Calculations with GPAW 26.7.0 at the r2SCAN level are used to find the biaxial strain in the (0001) plane at which AlGaO3 (R3c) has a minimum direct gap of 4.99 eV ± 0.02 eV. Crystal structures were relaxed with LDA before these calculations. Runs exist for -1, -0.5, 0, +0.5 and +1 % only. Other settings are not covered.

The first run, at -0.5 %, gives 5.15 eV.

This is too high. A single run does not show which direction lowers the value, so a second run is made at -1 %. It gives 5.22 eV.

A linear estimate based on the last two runs gives +0.64 %. The closest available setting is +0.5 %. It yields 5.00 eV.

The result matches 4.99 eV within the tolerance. The search ends after three runs.

Table of runs, in the order performed:

| strain (%) | minimum direct gap (eV) |
|---|---|
| -0.5 | 5.15 |
| -1 | 5.22 |
| 0.5 | 5.00 |